Which of 14 crystals of three elements has a density of 2.904 g/cm³, within 0.300 g/cm³? The density is calculated with SevenNet-l3i5 in SevenNet for one candidate at a time.

Candidates, with mean atomic mass as already known:

```
candidate         structure  mean atomic mass (u)
CdHg4Te5              I-4m2                155.28
GeSn2C                   Cm                 80.52
V6NiSn                 Pm-3                 60.38
Al5In2P7              I-4m2                 41.53
Cd2TeS               P4/mmm                 96.12
LaFeSi               P4/nmm                 74.28
TaNbSe5                I4mm                 95.53
Pd2NCl                 P4_2                 65.57
InCoO3     cubic perovskite                 44.35
Zr2TiO6                C222                 36.26
PdPtSi                   Pm                109.86
La3AlO                Pm-3m                 91.94
Fe2SnPb3               Fmm2                142.00
InAu3O2                R-3m                122.95
```

The choice relies on earlier results for crystals of three elements: where the mean atomic mass is higher, the density is mostly higher.

The search begins with TaNbSe5, which gives 3.755 g/cm³. Above target. GeSn2C, whose mean atomic mass is lower at 80.52 u, gives 6.036 g/cm³. Against the rule of thumb, GeSn2C lies further from the target. So mean atomic mass does not decide alone. The search goes on. A candidate with a lower mean atomic mass should bring the value down. The next one is Al5In2P7, whose mean atomic mass is 41.53 u, and it gives 3.085 g/cm³. This is the crystal that was sought. The search ends.